How I found the biaxial strain in the (001) plane for a chosen mean nearest-neighbour distance in Si (diamond)

I searched for the biaxial strain in the (001) plane at which the mean nearest-neighbour distance of Si (diamond) comes to 2.377 Å, with a tolerance of 0.002 Å, running PET-MAD-S 1.6 in UPET 0.3.1. Keep in mind that I can only compute at -2, -1, 0, +1 and +2 %.

I started at 0 % and got 2.358 Å.

So far the value is too low. We know that stretching a crystal usually moves its atoms apart, so the next setting I tried was +2 %. It gave 2.376 Å. That falls inside the tolerance, and the search took two runs in total.